# Which of the crystals of space group R3m has the wanted effective hole mass

8 crystals of space group R3m. Looking for an effective hole mass of 0.8 mₑ (within 0.1 mₑ). One calculation per candidate, PBE in GPAW 26.7.0. Minimum direct gap of the candidates, from earlier calculations:

```
candidate   minimum direct gap (eV)
Al3In2P5                        1.6
Li2ZnCdP2                       0.9
Li4CuAgP2                       0.6
Ti2Pt2SiGe                      1.2
MgHgS2                          0.8
MgPbS2                          1.8
Al3In2Sb5                       0.4
Al3In2As5                       0.5
```

For crystals of space group R3m, a larger minimum direct gap mostly goes with a larger effective hole mass. That is from earlier results. We use it to pick the next candidate. Started with Al3In2As5. Got 0.1 mₑ. Under target, so larger minimum direct gap next. Candidate MgPbS2, minimum direct gap 1.8 eV. Result: 0.8 mₑ. So this crystal meets the target of 0.8 mₑ. Search finished after two runs.